Which of the films that contain selenium meets a target surface energy

Among 9 films that contain selenium, one with a surface energy of 0.476 J/m², within 0.006 J/m², is sought. Each candidate gets a separate PBE calculation in VASP 6.6.1. Earlier calculations provide these mean nearest-neighbour distances for the candidates:

| candidate | crystal structure | film | mean nearest-neighbour distance (Å) |
|---|---|---|---|
| In2Se3(0001) | R-3c | 12.6 Å | 2.74 |
| Cd5SeS4(11-20) | R3m | 8.5 Å | 2.52 |
| ZnCd3Te2Se2(010) | Cm | 8.9 Å | 2.61 |
| PdSe2(110) | Pa-3 | 6.6 Å | 2.43 |
| Sn3Te2Se(11-20) | P-3m1 | 8.9 Å | 2.90 |
| ZnCdTeSe(11-20) | R3m | 6.6 Å | 2.54 |
| Zn2CdSe3(010) | Imm2 | 12.5 Å | 2.48 |
| Zn3Cd2TeSe4(100) | Imm2 | 4.2 Å | 2.48 |
| Pb2SeS(11-20) | R-3m | 4.3 Å | 2.76 |

Earlier results for films that contain selenium show that a larger mean nearest-neighbour distance mostly goes with a lower surface energy. This guides the choice.

1. For ZnCd3Te2Se2(010), the first candidate, the surface energy comes out as 0.193 J/m².
2. This is too low, so the next candidate has a smaller mean nearest-neighbour distance: PdSe2(110), at 2.43 Å. It gives 0.480 J/m².

That matches the target of 0.476 J/m², so this is the crystal sought. The search ends after two runs.